### Searching elemental crystals for a wanted minimum direct gap

I looked for a crystal among 10 elemental crystals whose minimum direct gap is 5.185 eV, allowing 0.200 eV either way, using r2SCAN in the unnamed plane-wave code on one candidate at a time.

Earlier calculations give the following volume per atom for the candidates:

```
candidate      volume per atom (Å³)
Te (P3_221)                  36.422
Si (Cmcm)                    21.704
C (Cmcm)                      6.128
C (R-3)                       5.625
C (diamond)                   5.640
C (I4/mmm)                    5.957
C (P6_3/mmc)                  5.655
Si (P6_3/mmc)                20.166
Ge (diamond)                 22.827
Si (I4/mmm)                  21.281
```

In earlier results for elemental crystals, the volume per atom and the minimum direct gap mostly move in opposite directions, with a larger volume per atom usually meaning a smaller minimum direct gap. This guides my choice.

My first calculation is for C (Cmcm). The result is 3.769 eV.

To bring the value up I go to a smaller volume per atom: C (R-3) at 5.625 Å³ gives 5.017 eV.

That matches the target of 5.185 eV, so the search ends here after two runs.